**Screening crystals that contain yttrium for a set formation energy**

The task is to find, among 15 crystals that contain yttrium, a crystal with a formation energy of −1.53 eV/atom give or take 0.10 eV/atom. We work through the candidates one by one, using MACE-MPA-0 in MACE. The table below gives the mean nearest-neighbour distance for each candidate, taken from earlier calculations.

\begin{tabular}{lrr}
\hline
candidate & structure & mean nearest-neighbour distance (Å) \\
\hline
Y2CdSe4 & spinel & 2.7661 \\
YNi4Cu & Cmmm & 2.4965 \\
Y2TeO2 & I4/mmm & 2.4858 \\
YNbO4 & C2/m & 1.9936 \\
Y2Ga8Co & P4/mmm & 2.7660 \\
Y2ScTaO7 & Cmmm & 2.1054 \\
KYSn2O6 & P4/mmm & 2.1925 \\
YAlO3 & C2/m & 1.9838 \\
LuY2ScO6 & R3 & 2.1604 \\
Y2CuS4 & I4/mmm & 2.4699 \\
Y2GaInN4 & Pm & 2.1227 \\
YInSi2O7 & C2 & 1.7482 \\
YScO3 & R-3 & 2.1268 \\
Y2Ga5In & I4/mmm & 3.0637 \\
La5YO9 & R3 & 2.3829 \\
\hline
\end{tabular}

For crystals that contain yttrium, earlier results point to a simple trend: the mean nearest-neighbour distance and the formation energy tend to rise together, so a larger mean nearest-neighbour distance mostly means a higher formation energy. That trend guides our choice.

The search opens with KYSn2O6, whose calculated formation energy is −2.17 eV/atom.

Too low. The next candidate should have a larger mean nearest-neighbour distance, so we pick La5YO9, with 2.3829 Å, and get −3.60 eV/atom.

La5YO9 did not behave as the rule of thumb suggested: its result moved away from the target. So the mean nearest-neighbour distance is not the whole story, and we keep searching. We are too low, which points to a crystal with a larger mean nearest-neighbour distance. With 3.0637 Å, Y2Ga5In fits, and it gives −0.51 eV/atom.

A straight line through the last two results puts the target at a mean nearest-neighbour distance of about 2.8390 Å. Of the candidates left, Y2CdSe4 comes nearest (2.7661 Å), and it gives −1.54 eV/atom.

That makes this crystal the one we wanted, and the search is done.